### Pressure needed for Ga2InP3 (Imm2) to reach a target minimum direct gap

At which pressure does the minimum direct gap of Ga2InP3 (Imm2) come to 1.37 eV, within 0.02 eV? PBEsol calculations in VASP were used to find out. Only the settings 0, 2, 4 and 8 GPa were available for runs.

The search started at 8 GPa, which gave 1.54 eV. Since the first run was already at the limit of the range and gave too high a value, the remaining settings all lay in one direction. 2 GPa was selected next. Result: 1.38 eV. This satisfied the target value, 1.37 eV, within the tolerance. The search was stopped after two runs.